Question: at which biaxial strain in the (001) plane does the mean nearest-neighbour distance of Mg2Zn2Te3Se (Pm) reach 2.691 Å, within 0.002 Å? Calculations with MACE-MPA-0 in MACE 0.3.16 answer it. Runs can be made only at 0, +1, +2 and +3 %. Settings in between cannot be run.

First run: 0 %, giving 2.657 Å. Because stretching a crystal usually moves its atoms apart and the current value is too low, the next setting to try is +2 %. This yields 2.680 Å. The last two runs define a straight line. It hits the target near +3.0 %. The run at +3 %, the nearest setting, gives 2.690 Å. This lies within the tolerance. The search ends.